**Screening of crystals that contain sodium by mean nearest-neighbour distance**

The mean nearest-neighbour distance was to come to 2.686 Å, within 0.040 Å, for one of 10 crystals that contain sodium. The candidates were calculated singly with AM05 in Quantum ESPRESSO 7.5. Known values of the mean atomic mass for the candidates were as follows:

| candidate | structure | mean atomic mass (u) |
|---|---|---|
| NaAlO2 | R-3m | 20 |
| NaNbO3 | P4mm | 33 |
| Na3TeF | Pm-3m | 43 |
| NaF | rock salt | 21 |
| NaZnAs | half-Heusler | 54 |
| KNaTaNbO6 | Pmmm | 43 |
| CsNaS | P4/nmm | 63 |
| Na2HgSn | F-43m | 91 |
| Na2TaNbO6 | P4/mmm | 42 |
| RbNaF2 | P4/mmm | 37 |

For crystals that contain sodium, a higher mean atomic mass had mostly gone with a larger mean nearest-neighbour distance in earlier results, and this was used to decide which candidate to try.

1. The calculation for NaNbO3, taken first, gave 2.040 Å.
2. Too low, so the search moved to a higher mean atomic mass, choosing CsNaS at 63 u. It gave 3.100 Å.
3. By a straight line through the last two points, the target lay at a mean atomic mass of about 51 u. Among the remaining candidates NaZnAs was nearest (54 u) and gave 2.705 Å.

This was the crystal that was sought, and the search stopped after three runs.